Choosing the strain along [001] under uniaxial stress that gives SiGe3 (P-4m2) a target mean nearest-neighbour distance

We search for the strain along [001] under uniaxial stress that gives SiGe3 (P-4m2) a mean nearest-neighbour distance of 2.419 Å within 0.001 Å. The mean nearest-neighbour distance is calculated with Tersoff in LAMMPS. Only the settings -1, 0, +1 and +2 % are available for calculation.

At +2 %, the first run yields 2.424 Å.

The search has so far given a value that is too high. We used the fact that stretching a crystal usually moves its atoms apart to choose the next setting. That setting is +1 %. The result is 2.420 Å.

This is within the tolerance. The search is complete.